Which of the point defects in crystals that contain zirconium reaches the wanted defect formation energy

Task: among 14 point defects in crystals that contain zirconium, find one whose defect formation energy is 10.025 eV, within 0.500 eV. The defect formation energy comes from r2SCAN calculations in VASP, done one at a time. Earlier calculations give the outward shift of the neighbours for each candidate, as listed below.

```
candidate,crystal structure,defect,mean outward shift of neighbours (Å)
ZrHf2TiO8,P-42m,"Hf vacancy, cell of 23 atoms",0.28
ZrTi2N3,I4/mmm,"N vacancy (next to 2 Ti and 4 Zr), cell of 29 atoms",0.03
Zr2Ti3N5,C2/m,"Zr-on-Ti antisite (site 1 of 2), cell of 30 atoms",0.05
ZrC,rock salt,"Zr vacancy, cell of 53 atoms",0.12
Zr2HfTiN4,Pmm2,"Zr vacancy (site 2 of 2), cell of 31 atoms",0.03
ZrSi3O8,Cmmm,"Si vacancy (site 2 of 2), cell of 23 atoms",0.16
ZrHfCN,P3m1,"N vacancy, cell of 35 atoms",0.06
Zr3Ta3Al2C4,P-3m1,"Zr vacancy (6-fold site), cell of 35 atoms",0.07
ZrHf4N5,C2/m,"Hf vacancy (site 1 of 2), cell of 29 atoms",0.11
ZrHfTiN3,P2/m,"Hf-on-Zr antisite, cell of 24 atoms",-0.04
Zr2CuSb3,P-4m2,"Zr vacancy, cell of 23 atoms",-0.01
ZrHfN2,R-3m,"N vacancy, cell of 27 atoms",0.04
ZrTi4N5,C2/m,"Zr-on-Ti antisite (site 1 of 2), cell of 30 atoms",0.06
Li2ZrTeO6,R3,"Te vacancy, cell of 39 atoms",0.26
```

For point defects in crystals that contain zirconium, earlier results show that the defect formation energy is mostly higher where the outward shift of the neighbours is larger. This helps in choosing which candidate to try.

For a start, the Zr-on-Ti antisite in Zr2Ti3N5 is taken. Its defect formation energy is 0.129 eV. The result is below the target. A crystal with a larger outward shift of the neighbours is next, the Te vacancy in Li2ZrTeO6 at 0.26 Å, and it gives 13.876 eV. The result is above the target. A crystal with a smaller outward shift of the neighbours is next, the Si vacancy in ZrSi3O8 at 0.16 Å, and it gives 12.784 eV. Too high. The search moves to a smaller outward shift of the neighbours and takes the Zr vacancy in ZrC (0.12 Å). Its result is 9.749 eV. That settles it: this is the crystal that was looked for.